Finding a wanted longitudinal speed of sound among crystals of three elements

Find one of 13 crystals of three elements whose longitudinal speed of sound is 6.16 km/s, within 0.10 km/s. You compute the candidates one after another using PET-OMat-S in UPET. We start from known values. The next table gives the volume per atom of each candidate from earlier work.

```
candidate	structure	volume per atom (Å³)
CaMg2As2	P-3m1	23.767
ThRu3Si2	P6/mmm	16.567
MgTiPt2	P4/mmm	15.852
LuYFe4	F-43m	15.397
MnWB2	Amm2	9.522
Al7As6P	R3m	23.148
HfWN2	P-3m1	10.998
In4As3P	R3m	28.839
B5As2N3	Imm2	8.741
Hf2CrN3	I4/mmm	10.956
MgHgSe2	P3m1	28.831
RuWN2	Cc	10.607
FeCo2Si	Heusler	11.084
```

The choice follows a trend from earlier results for crystals of three elements. Where the volume per atom is larger, the longitudinal speed of sound is mostly lower.

For MgTiPt2, the first candidate, you obtain 4.01 km/s. The value is too low. Next is B5As2N3, whose volume per atom of 8.741 Å³ is smaller, and the result is 9.43 km/s. The last two points suggest, on a straight line, a volume per atom of roughly 13.031 Å³. Among the remaining crystals FeCo2Si is closest, at 11.084 Å³. Its result is 6.02 km/s. From a linear estimate, the target sits at a volume per atom of about 10.988 Å³. HfWN2, with 10.998 Å³, is the nearest candidate left and gives 6.12 km/s. That matches the target of 6.16 km/s, and the search ends after four runs.